We look for a crystal with a bulk modulus of 325 GPa, give or take 9 GPa, among 10 crystals with the rock-salt structure. Each candidate is calculated in turn with PBE in the unnamed code.

From earlier calculations, the mean nearest-neighbour distance of each candidate is already known. The values are listed below.

| candidate | mean nearest-neighbour distance (Å) |
|---|---|
| YSb | 3.102 |
| TlI | 3.563 |
| NbP | 2.536 |
| LaAs | 3.097 |
| TaC | 2.238 |
| YSe | 2.885 |
| YS | 2.765 |
| YTe | 3.085 |
| LuSe | 2.819 |
| TiN | 2.123 |

In crystals with the rock-salt structure, as earlier results show, the bulk modulus mostly decreases as the mean nearest-neighbour distance becomes larger. This served as our guide in the search. We start with TlI, which gives 14 GPa. The result is below the target. We therefore pick TaC, whose mean nearest-neighbour distance is smaller at 2.238 Å, and obtain 325 GPa. The search stops at TaC, whose result of 325 GPa meets the target. It took two runs in all.